For SnSiO4 (I4_1md), we seek the biaxial strain in the (001) plane at which the minimum direct gap comes to 3.329 eV within 0.020 eV, using r2SCAN+rVV10 calculations in VASP 6.6.1. Before these calculations, the geometries were relaxed with r2SCAN. Calculations are available only at -2.4, -1.2, 0, +1.2 and +2.4 %, so the answer must be chosen from these settings.

Starting at 0 % gives 3.237 eV. This is too low, and one run does not show which way to go, so a second run follows at -2.4 %. It gives 3.451 eV. From a linear estimate based on the last two runs, the target should lie near -1.0 %. The run at -1.2 %, the nearest available setting, gives 3.341 eV. This meets the target of 3.329 eV within the tolerance, and no further runs are needed.